Search over biaxial strain in the (11-20) plane for a chosen in-plane stress of TiSiC2 (P6_3mc)

At which biaxial strain in the (11-20) plane does the in-plane stress of TiSiC2 (P6_3mc) come to 3.2 GPa, within 0.6 GPa? This was answered with PET-MAD-S 1.6+D3(BJ) calculations in UPET. Runs were possible only at -1.6, -0.8, +0.8 and +1.6 %.

At +1.6 %, the first run gave 6.2 GPa.

It is known that more stretching needs more tensile stress. Because the current value was too high, +0.8 % was chosen next. It gave 3.1 GPa.

This was close enough to 3.2 GPa to end the search. In total it took two runs.

By interpolation, the exact target of 3.2 GPa lay at about +0.826 %.